# Search over strain along [010] under uniaxial stress for a target density of WMoSi2O8 (Immm)

The question addressed is at which strain along [010] under uniaxial stress the density of WMoSi2O8 (Immm) reaches 6.799 g/cm³, within 0.010 g/cm³. This is answered by PBEsol calculations in VASP. Only the settings 0, +1.2, +2.4 and +3.6 % are available for the runs.

A first run was made at 0 %, giving 6.865 g/cm³. The result so far is too high. Given that stretching a crystal usually lowers its density, the appropriate next setting is +2.4 %, and the value obtained with it is 6.731 g/cm³.

The linear estimate based on the last two runs is about +1.2 %. Since +1.2 % is the nearest available setting, it was chosen, giving 6.798 g/cm³. The tolerance is met, so the search is ended here.

The table below lists every run described above, in chronological order.

```
strain (%)  density (g/cm³)
0                     6.865
2.4                   6.731
1.2                   6.798
```